Finding the pressure that gives AlInAsP (Pmm2) a chosen lattice parameter c

The question is which pressure brings the lattice parameter c of AlInAsP (Pmm2) to 5.7676 Å, within 0.0030 Å. Runs with PBEsol in GPAW are used to find it. The search is restricted to 0, 0.5, 1 and 2 GPa, since runs are possible at these settings alone.

The search begins at 0.5 GPa, which gives 5.7536 Å. The last result was too low. The correction follows from the fact that pressure usually shortens the lattice parameters. The next run was made at 0 GPa. This gave 5.7681 Å. This value is within the tolerance. The search ends after two runs. Interpolation between the calculated points gives about 0.017 GPa for exactly 5.7676 Å.